Here is the question. At which biaxial strain in the (10-10) plane does the strain normal to the plane of CuCSN (P6_3mc) reach -1.0 %, within 0.1 %? We answer it with PBEsol calculations in the unnamed code. Nothing between the listed points is computed. The available settings are -1, -0.5, +0.5 and +1 %.

First try: +0.5 %. That gives -0.6 %.
Right now we are too high. From physics, a crystal that is stretched in a plane usually gets thinner across it. So the next run should use +1 %. That run gives -1.2 %.
So no available setting meets the target of -1.0 %. The neighbours +0.5 % and +1 % bracket it. Both results miss the tolerance. The nearer one is +1 %, giving -1.2 %. A linear estimate puts the target at about +0.83 %.